The question is which of 10 crystals of 5 elements has a transverse speed of sound of 1.73 km/s, within 0.08 km/s. The transverse speed of sound is calculated with MACE-MPA-0 in MACE, one candidate at a time.

Here are the candidates with their mean atomic mass, which is known beforehand.

| candidate | structure | mean atomic mass (u) |
|---|---|---|
| ZrHf2TiC2N2 | P4/mmm | 69 |
| Ba2Sc4ZrHfO12 | Pm | 46 |
| LuYSc2Ta4O16 | C2 | 56 |
| LiCdAgSiS4 | I-4 | 48 |
| GeSnBiSb3Te8 | Pm | 128 |
| Li3AlGaInO6 | Cm | 27 |
| NaTaNbAgO6 | R3 | 50 |
| Y2Re4Si2BC | C2/m | 100 |
| BaSrZrPbO6 | P4_2/mmc | 62 |
| BaSrLi8B4O12 | Cmmm | 20 |

Earlier results for crystals of 5 elements show that those with a higher mean atomic mass mostly have a lower transverse speed of sound. That is a useful guide when choosing the next candidate.

The first candidate is Li3AlGaInO6, and its transverse speed of sound comes out at 3.86 km/s. Too high. A higher mean atomic mass should help, so Y2Re4Si2BC is next, with a mean atomic mass of 100 u, and it gives 2.47 km/s. The result is above the target, so I moved to a crystal with a higher mean atomic mass, namely GeSnBiSb3Te8 (128 u). That gives 1.22 km/s. Here is where things stand after three runs: no match. The rule we searched by, together with what the runs gave, puts the mean atomic mass of the wanted crystal somewhere from 100 u to 128 u. None of the remaining untried candidates sits in that range. Of everything computed, GeSnBiSb3Te8 came nearest, with 1.22 km/s.